The aim is to find which of 13 crystals that contain cadmium has a band gap of 4.345 eV, within 0.100 eV, calculating one candidate at a time with PBE0@PBE in GPAW 26.7.0. Relaxation of the structures had been done with PBE before this step.

Below, each candidate is listed with its known mean atomic mass.

```
candidate   structure  mean atomic mass (u)
CdPbSeS           R3m                   108
Zn2CdSe3         Imm2                    80
Mg3Zn4CdO8         Pm                    36
Mg2CdAsP         P3m1                    53
CdHgS2           Pmm2                    94
Mg3CdO4          R-3m                    31
MgZn2CdTe4         Cm                    97
Cd3Te2Se         P3m1                   112
Tl2CdSnTe4      I-42m                   144
MgCdS2           R-3m                    50
ZnCdW2O8           P2                    56
Cs2CdCl3F        I4mm                    72
Zn2CdO3            Cm                    49
```

Guiding the choice is a rule from earlier results for crystals that contain cadmium: as mean atomic mass rises, band gap mostly falls.

1. For the first candidate, Mg2CdAsP, the band gap comes out at 1.677 eV.
2. Since the result is too low, Mg3CdO4 is chosen next for its lower mean atomic mass of 31 u, and it gives 4.366 eV.

This crystal is the one that was looked for, and the search ends here.